Using PET-OMAD-S in UPET, we search for the biaxial strain in the (001) plane that gives Ba2TiMoO6 (P4/mmm) a mean nearest-neighbour distance of 2.1323 Å, within a tolerance of 0.0009 Å. Calculations can be done at -1.5, -1, -0.5 and 0 % and at no other settings.

Our first calculation is at 0 %, and it gives 2.1492 Å.

We are too high at the moment. Recall that stretching a crystal usually moves its atoms apart. Following that, we try -0.5 % next, which gives 2.1442 Å.

The last two runs, joined by a straight line, point to roughly -1.69 %. We take -1.5 %, the nearest option, which gives 2.1320 Å.

This lands close enough to 2.1323 Å, and we stop.